Target for this search: a density of states near the Fermi level of 0.51 states/eV per atom, within 0.01 states/eV per atom, among 12 crystals of the CsCl type. The candidates are calculated one by one with r2SCAN+D3(BJ) in GPAW. Earlier calculations provide the volume per atom for every candidate, as given in the following table.

| candidate | volume per atom (Å³) |
|---|---|
| InAg | 20.211 |
| MgCu | 14.809 |
| CdAg | 18.251 |
| ZnAg | 15.202 |
| HgI | 30.373 |
| SrMg | 36.198 |
| LiAu | 14.546 |
| LiHg | 17.577 |
| MgAu | 17.179 |
| SrIn | 32.565 |
| LiIn | 18.568 |
| SrTl | 32.778 |

Earlier results for crystals of the CsCl type show that those with a larger volume per atom mostly have a higher density of states near the Fermi level. This trend guides the choice of candidates here.

First, LiHg was calculated, giving 0.28 states/eV per atom.

Too low. Following the rule of thumb, HgI was chosen next for its larger volume per atom of 30.373 Å³, and it gave 0.33 states/eV per atom.

The value lies below the target. The next calculation was for SrMg, which has a larger volume per atom (36.198 Å³), and the result was 0.87 states/eV per atom.

A linear estimate from the last two results placed the target at a volume per atom of about 32.315 Å³. The nearest candidate left was SrIn (32.565 Å³), which gave 0.51 states/eV per atom.

The target is reached with SrIn, at 0.51 states/eV per atom, after four runs.